This search concerns ZrN (rock salt): which pressure gives a Grüneisen parameter of 1.68, within 0.01? Each run is a PET-OMAD-S calculation in UPET. The settings available for the runs are 0, 2.5, 5 and 10 GPa, and no others.

The search opens with a run at 2.5 GPa, which gives 1.75. That is too high. One run does not show which way to go, so a second run follows at 0 GPa. It gives 1.77. Following a straight line through the two latest results, the target should lie near 11.2 GPa. The run at 10 GPa, the nearest setting, gives 1.52. With 2.5 GPa and 10 GPa on either side of the target, we try 5 GPa in between and get 1.68. The result matches the target within the tolerance, so we stop here.